Calculations with GLLB-SC, run in GPAW, are used to find the strain along [0001] under uniaxial stress that gives Zn3CdO4 (P3m1) a minimum direct gap of 1.33 eV within 0.01 eV. Before these calculations, the structures were relaxed with PBEsol, which is not the method used here. Calculations are possible at 0, +1.5, +3 and +4.5 % and at no other settings.

A first run is made at 0 %. It gives 1.42 eV.

The first value, obtained at the extreme setting, exceeds the target. Only one side is left open, and the next run, with +1.5 %, gives 1.38 eV.

The last two runs, joined by a straight line, point to about +3.4 %. At +3 %, the nearest setting available, the result is 1.33 eV.

The target is 1.33 eV, and this result falls within the tolerance. The search ends after three runs.